### Pressure as a handle on the lattice parameter b of Ti6Nb2Si7Ge (Pmmm)

Let's find, for Ti6Nb2Si7Ge (Pmmm), the pressure at which the lattice parameter b is 4.376 Å, allowing 0.006 Å either way. The calculations are done with PET-MAD-S 1.6 in UPET. Here the choice is fixed in advance: a run is possible at 0, 2, 4 and 6 GPa and at no other setting.

Starting with 0 GPa, the result is 4.419 Å. So far the result is too high. We know that pressure usually shortens the lattice parameters. That points us to 4 GPa, which comes out at 4.336 Å. Drawing a straight line through these two points, the target falls at roughly 2.1 GPa. We go to 2 GPa, the closest setting we can use, and get 4.376 Å. Here the result is inside the tolerance, and the search is done after three runs.